Our goal is an effective electron mass of 0.064 mₑ, within 0.010 mₑ, among 8 crystals that contain tellurium. We run PBEsol in the unnamed plane-wave code on one candidate at a time. From earlier calculations we already know the band gap of every candidate. The values are collected here:

```
candidate            band gap (eV)
AlGaCu2Te2Se2 (C2)             0.4
Mg4As2Te (P-6m2)               0.7
MgCd2HgTe4 (I-4)               0.7
Zn3PbTe4 (P6_3mc)              0.3
Mg2Cd2TeSeS2 (Cmm2)            1.2
Mg2Pb2TeSe3 (R3m)              1.0
KNaAl2Te4 (I422)               1.4
Mg8TeSe4S3 (R-3m)              1.4
```

Among crystals that contain tellurium, a larger band gap mostly goes with a larger effective electron mass, according to earlier results. That helps us decide which candidate to try.

First we calculate Mg2Cd2TeSeS2 and get 0.162 mₑ.

We are above the target. The next crystal, Mg2Pb2TeSe3, has a smaller band gap (1.0 eV) and gives 0.473 mₑ.

The result for Mg2Pb2TeSe3 breaks the rule of thumb, a reminder that the band gap is not the only factor. The search continues. We are above the target. The next crystal, AlGaCu2Te2Se2, has a smaller band gap (0.4 eV) and gives 0.064 mₑ.

Its value is close enough to 0.064 mₑ, which makes it the crystal we wanted. The search took three runs.